Task: among 13 crystals that contain mercury, find one with an effective hole mass of 0.479 mₑ, within 0.060 mₑ. Each candidate is calculated in turn with PBE in GPAW.

Earlier calculations give the minimum direct gap of each candidate. The table lists them.

```json
[
  {"candidate": "HgPbTe2", "structure": "P3m1", "minimum direct gap (eV)": 0.5},
  {"candidate": "HgPbTe2", "structure": "R3m", "minimum direct gap (eV)": 0.5},
  {"candidate": "Cd3HgSe2S2", "structure": "Pm", "minimum direct gap (eV)": 0.3},
  {"candidate": "CaHgSnSe3", "structure": "P-6", "minimum direct gap (eV)": 1.1},
  {"candidate": "MgHgTe2", "structure": "P6_3mc", "minimum direct gap (eV)": 0.3},
  {"candidate": "ZnHgS2", "structure": "P3m1", "minimum direct gap (eV)": 0.4},
  {"candidate": "Cu2HgSiS4", "structure": "I-4", "minimum direct gap (eV)": 0.6},
  {"candidate": "CdHg5S6", "structure": "C2", "minimum direct gap (eV)": 1.3},
  {"candidate": "In2HgSe4", "structure": "I-4", "minimum direct gap (eV)": 0.6},
  {"candidate": "Ba3Mg2HgB3O9F3", "structure": "R3", "minimum direct gap (eV)": 2.9},
  {"candidate": "ZnCdHg2S4", "structure": "Cm", "minimum direct gap (eV)": 0.4},
  {"candidate": "MgHgS2", "structure": "P3m1", "minimum direct gap (eV)": 0.8},
  {"candidate": "HgSiO3", "structure": "C2/m", "minimum direct gap (eV)": 0.6}
]
```

Among crystals that contain mercury, earlier results link minimum direct gap and effective hole mass. A larger minimum direct gap mostly means a larger effective hole mass. We pick candidates on that basis.

We begin with HgSiO3 and get 1.411 mₑ. This is too high, so we need a smaller minimum direct gap. Cd3HgSe2S2 has 0.3 eV. Its result is 0.141 mₑ. Too low. Next is HgPbTe2 (P3m1), whose minimum direct gap is larger (0.5 eV). The result is 0.479 mₑ. This is the crystal we were looking for.